### Finding the biaxial strain in the (010) plane that gives WSnO4 (Pnna) the wanted mean nearest-neighbour distance

The goal is a mean nearest-neighbour distance of 1.8965 Å, within 0.0007 Å, for WSnO4 (Pnna). The setting to adjust is the biaxial strain in the (010) plane, and each run uses r2SCAN in VASP. You may choose from -2.4, -1.2, 0, +1.2 and +2.4 %, and no other settings are possible.

The search begins at +1.2 %, which gives 1.9000 Å. Next, to find out which way to move from a value that is too high, we run at 0 %: 1.9034 Å. A straight line through the last two runs reaches the target at about +2.4 %. The nearest available setting is +2.4 %, which gives 1.8967 Å. That is close enough to 1.8965 Å to lie within the tolerance, so the search stops after three runs.